# Films with (110) faces: search by ionisation energy

This page follows a search among 14 films with (110) faces for an ionisation energy of 4.667 eV, within 0.090 eV. Each candidate gets its own LDA calculation in GPAW. The table below lists the band gap of each candidate from earlier calculations.

| candidate | crystal structure | film | band gap (eV) |
|---|---|---|---|
| CsTl2Cl3(110) | – | 8 Å, Tl at the surface | 2.14 |
| AgInTe2(110) | I-42d | 4.5 Å | 1.52 |
| RbBr(110) | CsCl type | 5.6 Å | 3.69 |
| GaSb(110) | zinc blende | 17.1 Å | 0.43 |
| InSb(110) | zinc blende | 11.4 Å | 0.52 |
| Sn(110) | diamond | 9.5 Å, H-capped | 0.55 |
| ZnGeAs2(110) | I-42d | 7.9 Å | 0.30 |
| LiCl(110) | rock salt | 5.4 Å | 4.51 |
| CsCl(110) | CsCl type | 8.4 Å | 4.42 |
| MgO(110) | zinc blende | 6.4 Å | 2.94 |
| CdF2(110) | fluorite | 5.6 Å | 2.79 |
| CaF2(110) | fluorite | 9.4 Å | 5.86 |
| GaCuSe2(110) | I-42d | 3.9 Å | 1.85 |
| Na2S(110) | antifluorite | 20.3 Å | 2.24 |

Among films with (110) faces, a larger band gap mostly goes with a higher ionisation energy, according to earlier results. This guides which candidate we try.

For GaSb(110), the first candidate, we get 4.525 eV.

We need a higher result, so we take InSb(110), with a larger band gap of 0.52 eV. The calculation gives 4.711 eV.

This is the crystal we look for, and no further candidates are needed.